Calculations with PET-OMat-S in UPET were made for one candidate after another, to find among 13 crystals of space group P-4m2 one with a bulk modulus of 59.51 GPa within 6.00 GPa. Earlier calculations had already given the volume per atom of every candidate. These values were as follows.

| candidate | volume per atom (Å³) |
|---|---|
| Co3Ni3Ru2 | 11.675 |
| Ce2FeRuSi2 | 19.131 |
| CdHgS2 | 26.552 |
| Ge2SnPb | 31.770 |
| GaInN2 | 13.813 |
| Fe2Pd3Pt3 | 14.778 |
| Ca2Sn2Pb3Sb | 29.227 |
| Cd2Co3Ni3C2 | 11.360 |
| TaSiC2 | 12.395 |
| Mg2Cu2SnSb | 20.113 |
| TiAl2GaSb4 | 30.668 |
| Cu3Ag3N2 | 16.998 |
| MnCoPd3Pt3 | 14.805 |

Earlier results for crystals of space group P-4m2 had shown that those with a larger volume per atom mostly had a lower bulk modulus. This guided the choice of candidates.

The first candidate, GaInN2, gave a bulk modulus of 140.33 GPa. The value lay above the target. CdHgS2, with a larger volume per atom of 26.552 Å³, was calculated next and gave 51.08 GPa. The result fell short of the target, and Mg2Cu2SnSb, whose volume per atom was 20.113 Å³, was chosen for its smaller volume per atom. It gave 66.51 GPa. The search ended without a match. From the results so far and the rule that guided the search, the wanted crystal was expected to have a volume per atom between 20.113 Å³ and 26.552 Å³, but none of the untried candidates fell in that range. The closest result was that of Mg2Cu2SnSb, at 66.51 GPa.